### Adjustment of pressure to obtain a given lattice parameter c in Cd (hcp)

This section determines the pressure at which the lattice parameter c of Cd (hcp) reaches 5.3539 Å, within 0.0100 Å. The question is answered by calculations with PBEsol in GPAW 26.7.0. The set of permitted settings comprises 0, 2, 4 and 6 GPa and nothing beyond these.

An initial calculation at 0 GPa yields 5.4624 Å.

It is known that pressure usually shortens the lattice parameters. As the value at this stage is too high, the search proceeds to 2 GPa, which gives 5.3573 Å. This agrees with the target within the tolerance, so no further calculation is required.